# Finding the pressure that gives YAlInN3 (P4mm) the wanted density

I want to know at what pressure the density of YAlInN3 (P4mm) comes to 6.45 g/cm³, within 0.02 g/cm³, and I determine this from PBEsol calculations run in VASP 6.6.1. Only the following settings can be run: 0, 3, 6 and 12 GPa.

At 3 GPa the result is 6.36 g/cm³. The value so far is too low. Since pressure raises the density, I moved to 6 GPa, which gave 6.45 g/cm³. The result is within tolerance of the target, so no further runs are needed. Total: two runs.